A crystal with a formation energy of −3.40 eV/atom, within 0.10 eV/atom, was sought among 10 crystals that contain yttrium. The formation energy was calculated for one candidate after another with PBEsol in VASP 6.6.1. Listed below is the volume per atom of each candidate, taken from earlier calculations.

| candidate | volume per atom (Å³) |
|---|---|
| LuY5Ta2O14 (C2/m) | 12.81 |
| Y3TiN4 (Pm-3m) | 13.05 |
| YAlO3 (Pnma) | 10.13 |
| Y4S3O3 (P2/m) | 18.12 |
| YSc4N5 (I4/mmm) | 11.87 |
| YAlGa2O6 (R3) | 10.44 |
| Y2TlP3 (P-6m2) | 22.64 |
| YCo2Si2 (I4/mmm) | 14.21 |
| YF3 (Fm-3m) | 10.38 |
| LaYGe2O7 (C2) | 14.64 |

In the search, use was made of earlier results for crystals that contain yttrium, which show that a higher formation energy is mostly found together with a larger volume per atom.

The first candidate taken was Y2TlP3, and its formation energy came out as −0.78 eV/atom. The result exceeded the target, and Y3TiN4, whose volume per atom was 13.05 Å³, was chosen for its smaller volume per atom. It gave −1.73 eV/atom. Too high a result was obtained, and the next candidate, YAlO3, was picked for its smaller volume per atom of 10.13 Å³. Its result is −3.47 eV/atom. This lies within the tolerance, and the search was stopped after three runs, with this crystal as the result.